**Screening crystals of space group Cmcm that contain silicon for a given Young's modulus**

This section searches 10 crystals of space group Cmcm that contain silicon for a Young's modulus of 72.40 GPa, with a tolerance of 5.00 GPa. The Young's modulus of each candidate is computed in turn with UPET at the PET-OMAD-S level.

The table below lists the formation energy of each candidate, taken from earlier calculations.

| candidate | formation energy (eV/atom) |
|---|---|
| ZrSi | -1.0289 |
| YSi | -0.9294 |
| ScSi | -0.9140 |
| SrSi | -0.5184 |
| CaSi | -0.5919 |
| ZrSi2 | -0.7634 |
| Pt6Si2Ge | -0.6299 |
| SiGe2 | 0.0121 |
| TiSi2 | -0.6700 |
| ZrTiSi | -0.7495 |

Among crystals of space group Cmcm that contain silicon, a higher formation energy has mostly gone together with a lower Young's modulus in earlier results, and the choice was made accordingly. The first calculation is for ZrSi and gives 215.54 GPa. The value exceeds the target. Next is SrSi, whose formation energy is higher, at -0.5184 eV/atom. The result is 69.30 GPa. This crystal is therefore the one that was looked for.